GPAW 26.7.0 calculations with PBEsol guide the search. The target is a transverse strain of 0.4 % for CoPdSeO (R3m), within 0.1 %. We vary the strain along [0001] under uniaxial stress. Our data set gives results at -1.5, -0.75, +0.75 and +1.5 % only.

The search starts at -1.5 %, with a result of 0.7 %. Physics points the way here: a crystal that is stretched in one direction usually shrinks across it. With the value too high, we pick +0.75 %. The result is -0.4 %. A straight line through the last two runs reaches the target at about -0.89 %. The nearest available setting is -0.75 %. It gives 0.4 %. This lies within the tolerance of the target, so the search ends.